Calculations with PBE in VASP 6.6.1 were used to find, among 8 crystals that contain ruthenium, one whose density is 5.557 g/cm³, within 0.200 g/cm³. One candidate was calculated at a time. Below, each candidate is given with its mean atomic mass, which was known in advance.

```
candidate,structure,mean atomic mass (u)
Ni2Ru2Si2GeSn,Pm,71
AlRuW,P3m1,104
HfRuSi2,Pmma,84
Ba2TaRuO6,Fm-3m,65
IrRu3,Pmm2,124
CaRuO3,cubic perovskite,38
PdRuSi4,R-3m,53
Zn2RhRu,Heusler,84
```

For crystals that contain ruthenium, a higher mean atomic mass has been found in earlier results to go mostly with a higher density. The choice was guided by this.

The first candidate taken was IrRu3, and its density came out as 14.761 g/cm³. The result exceeded the target, and CaRuO3, whose mean atomic mass was 38 u, was chosen for its lower mean atomic mass. It gave 5.228 g/cm³. Too low a result was obtained, and the next candidate, Ba2TaRuO6, was picked for its higher mean atomic mass of 65 u. Its result is 7.986 g/cm³. Too high a result was obtained, and the next candidate, PdRuSi4, was picked for its lower mean atomic mass of 53 u. Its result is 5.647 g/cm³. This lies within the tolerance, and the search was stopped after four runs, with this crystal as the result.